For KNbO3 (R3m), I determine with G0W0@PBE calculations in VASP the biaxial strain in the (0001) plane at which the minimum direct gap comes to 4.034 eV within 0.020 eV. Before these calculations, I relaxed the crystal structures with a different method, PBEsol. I could only run calculations at -2.25, -1.5, -0.75 and 0 %, so the answer is restricted to these settings.

I start at -0.75 % and obtain 4.227 eV.
The value lies above the target. With only one point I cannot tell the direction, so I try -1.5 % next and obtain 4.123 eV.
The last two runs, joined by a straight line, put the target at roughly -2.14 %. At -2.25 %, the nearest available setting, I find 4.021 eV.
This matches the target of 4.034 eV within the tolerance, so I stopped the search after three runs.

The following table collects these runs in the order I made them.

| strain (%) | minimum direct gap (eV) |
|---|---|
| -0.75 | 4.227 |
| -1.5 | 4.123 |
| -2.25 | 4.021 |